# Searching crystals that contain boron for a target mean nearest-neighbour distance

The task is to find, among 11 crystals that contain boron, a crystal with a mean nearest-neighbour distance of 1.68 Å, to within 0.03 Å. Each candidate is calculated separately with GFN1-xTB in tblite 0.8.0. The following table gives the known mean atomic mass for each candidate.

| candidate | structure | mean atomic mass (u) |
|---|---|---|
| B7SbN8 | Amm2 | 19.3 |
| In3BP4 | P-43m | 59.9 |
| AlB6As3N4 | Cm | 26.6 |
| Ga5BAs6 | Cm | 67.4 |
| Al2GaInBP5 | R3m | 40.4 |
| ScB5P6 | Amm2 | 23.7 |
| AlB3AsN3 | P3m1 | 22.0 |
| GaB5P6 | Cm | 25.8 |
| B3SbN4 | Pmm2 | 26.3 |
| Al5B2As5P2 | R3m | 42.4 |
| GaB5P2N4 | P3m1 | 20.1 |

Among crystals that contain boron, a higher mean atomic mass has mostly gone with a larger mean nearest-neighbour distance in earlier results. The search uses this to choose candidates.

1. For GaB5P6, the first candidate, the calculation gives 2.02 Å.
2. The result exceeds the target. We pick a crystal with a lower mean atomic mass, B7SbN8 at 19.3 u, and obtain 1.48 Å.
3. A straight line through the last two results puts the target at a mean atomic mass of about 21.7 u. Of those left, AlB3AsN3 comes nearest (22.0 u), and it gives 1.75 Å.
4. We need a lower value and therefore a lower mean atomic mass. The next candidate, GaB5P2N4 (20.1 u), yields 1.69 Å.

With this result the target of 1.68 Å is met, and the search among the crystals is complete.